Among 15 crystals of space group I-4, a crystal with a formation energy of −1.159 eV/atom within 0.100 eV/atom is sought. The candidates are calculated one after another with r2SCAN in VASP. As a starting point, the mean nearest-neighbour distance of each candidate, as determined in earlier calculations, is shown below.

<table>
<tr><th>candidate</th><th>mean nearest-neighbour distance (Å)</th></tr>
<tr><td>Na2HgI4</td><td>2.91</td></tr>
<tr><td>ZrHfNbAlO8</td><td>1.89</td></tr>
<tr><td>HfSi2SnO8</td><td>1.73</td></tr>
<tr><td>ZnAlGaO4</td><td>1.81</td></tr>
<tr><td>ZnAgSbO4</td><td>1.97</td></tr>
<tr><td>ZrHfGe2O8</td><td>1.83</td></tr>
<tr><td>LiSiBSe4</td><td>2.17</td></tr>
<tr><td>Ga2AgAuS4</td><td>2.35</td></tr>
<tr><td>Cd5Te4Se</td><td>2.75</td></tr>
<tr><td>AlAgSnTe4</td><td>2.68</td></tr>
<tr><td>ZrHfTiGeO8</td><td>1.87</td></tr>
<tr><td>BeSO4</td><td>1.49</td></tr>
<tr><td>Zn4HgTe5</td><td>2.67</td></tr>
<tr><td>BaCaZrHfO6</td><td>2.19</td></tr>
<tr><td>BaZrHfSnO6</td><td>2.20</td></tr>
</table>

The choice of candidates was guided by earlier results for crystals of space group I-4, according to which those with a larger mean nearest-neighbour distance mostly show a higher formation energy.

For ZnAlGaO4, the first crystal calculated, the formation energy comes out as −2.341 eV/atom.

The value is too low, and BaZrHfSnO6, having a larger mean nearest-neighbour distance of 2.20 Å, is therefore examined. It gives −3.160 eV/atom.

The rule of thumb is not borne out by BaZrHfSnO6, whose result lies further from the target. Factors other than the mean nearest-neighbour distance are evidently involved, and further candidates are calculated. To raise the result, a crystal with a larger mean nearest-neighbour distance is selected: Na2HgI4 (2.91 Å). Its calculation yields −1.080 eV/atom.

This crystal meets the target within the tolerance and is thus the one being looked for.